Data on Sn (I4_1/amd): share of Sn replaced by Si and the resulting volume per atom

Runs with rSCAN in GPAW 26.7.0 are used to find the share of Sn replaced by Si at which Sn (I4_1/amd) has a volume per atom of 24.9 Å³, to within 0.6 Å³. Calculations are available only at the following settings: 0, 25, 50, 75 and 100 %.

The first run, at 50 %, gives 21.4 Å³.

Too low so far. To find out which way to move, a second run is made at 100 %, and it yields 15.2 Å³.

A linear estimate from the last two runs puts the target at about 22 %. The closest setting available is 25 %, and it gives 24.6 Å³.

This value is acceptable, being within the tolerance, and the search concludes with three runs in all.